### Which of the crystals that contain germanium has the wanted band gap

This entry searches 9 crystals that contain germanium for a band gap of 1.43 eV, within 0.06 eV. Each candidate is calculated in turn with optB88-vdW in VASP. Before these calculations, each structure had been relaxed with r2SCAN.

The table below gives the known mean atomic mass of every candidate.

| candidate | structure | mean atomic mass (u) |
|---|---|---|
| SiGe3Sn2 | P3m1 | 80.57 |
| Ag2GePbSe4 | Ama2 | 101.43 |
| In2SiGeO7 | Cm | 40.21 |
| Ag2GePbS4 | Ama2 | 77.98 |
| Ag2GePbTe4 | Ama2 | 125.75 |
| TiWGe | P-62m | 101.45 |
| HfCo2SiGe | Cmcm | 79.41 |
| CdAu2GeTe4 | I-42m | 136.17 |
| Ag2GePbO4 | Ama2 | 69.95 |

The choice is guided by earlier results for crystals that contain germanium. In these, a higher mean atomic mass mostly comes with a smaller band gap.

Starting with TiWGe gives 0.00 eV.

The result is below the target. The next candidate should have a lower mean atomic mass. In2SiGeO7, at 40.21 u, gives 2.57 eV.

The last two points, joined by a straight line, reach the target near a mean atomic mass of 67.37 u. Ag2GePbO4 is the nearest candidate left (69.95 u). It gives 1.46 eV.

This crystal is the one sought. The search ends.